The aim is to find the shear strain between [001] and [110] that brings the band gap of Si (diamond) to 0.995 eV within 0.020 eV, using HSE06 calculations performed in Quantum ESPRESSO 7.5. The crystal structures had been relaxed beforehand with r2SCAN. The available runs are restricted to the settings 0, +1.5, +3 and +4.5 %.

At +1.5 %, the first run yields 1.092 eV. This is above the target, and a single run does not show in which direction to move. A second run is therefore made at 0 %. It gives 1.171 eV. Drawing a straight line through the two most recent results gives about +3.3 % for the target. The run at +3 %, the nearest available setting, gives 0.992 eV. This meets the target within the tolerance, and the search is concluded.